ScCu2 (I4/mmm): choosing the pressure to reach a target Fermi velocity

This section describes a search: at which pressure does the Fermi velocity of ScCu2 (I4/mmm) come to 5.10 ×10⁵ m/s, within 0.01 ×10⁵ m/s? The calculations were done with PBE, using Quantum ESPRESSO. Only the settings 0, 2.5, 5 and 10 GPa can be computed, and the search is restricted to these values.

We start at 0 GPa and obtain 4.96 ×10⁵ m/s. Because the first run already sat at the end of the range and came out too low, every remaining setting lies on one side of it. We therefore continued with 2.5 GPa and obtained 5.00 ×10⁵ m/s. Following a straight line through the last two runs leads to roughly 8.7 GPa. The closest available setting, 10 GPa, yields 5.09 ×10⁵ m/s. With this result inside the tolerance, the search is complete. It took three runs in total.